Here the target is an electron affinity of 4.641 eV for ZnBi2Te4 (single layer), within 0.020 eV, and the quantity we vary is the biaxial strain in its plane. Calculations are done with PBE in VASP. Keep in mind that calculations are available only at 0, +1.2, +2.4 and +3.6 %, so the answer has to be one of these settings.

The calculation at 0 % comes out at 4.459 eV. A value that is too low at an extreme setting leaves only one direction open. Accordingly, +1.2 % was examined next, and it gave 4.494 eV. We moved in the right direction but fell short, so the next run is at +2.4 %, further on. It gives 4.646 eV. The target is met within the tolerance, and the search is complete.